**Determining the strain along [001] under uniaxial stress needed for a given effective electron mass of HfTi7O16 (P1)**

Here the aim is to adjust the strain along [001] under uniaxial stress until the effective electron mass of HfTi7O16 (P1) comes within 0.04 mₑ of 1.67 mₑ. Each run is a calculation with PBEsol in VASP. The calculations can be carried out only at the following settings: -2, -1, 0 and +1 %.

The first run, at -2 %, gives 1.31 mₑ. With the first run at an end of the range and its result too low, the remaining candidates lie on one side. 0 % is run next and gives 1.57 mₑ. Assuming a straight line through the two most recent points, we expect the target at about +0.8 %. The run at +1 %, the nearest available setting, gives 1.75 mₑ. The results for 0 % and +1 % bracket the target of 1.67 mₑ, and there is no setting between them. Neither result lies within the tolerance. The best we can report is +1 %, which gives 1.75 mₑ, together with a linear estimate of about +0.6 % for the setting that would meet the target.